Search over pressure for a target mean nearest-neighbour distance of Au5Sn (R32)

At which pressure does the mean nearest-neighbour distance of Au5Sn (R32) come to 2.8493 Å, within 0.0050 Å? I used HSE06 calculations in the unnamed code to find out. Only the settings 0, 5, 10, 15 and 20 GPa are open to calculation here.

At 0 GPa, the first run gives 2.9296 Å. The current value is too high. From physics, pressure usually brings the atoms closer together. The next setting is therefore 5 GPa, and there the value is 2.8973 Å. Not yet far enough, though in the right direction. At 15 GPa the result is 2.8479 Å. The result meets the target of 2.8493 Å within the tolerance, so the search ends after three runs. Interpolated between the runs, the value of exactly 2.8493 Å lies at about 14.72 GPa.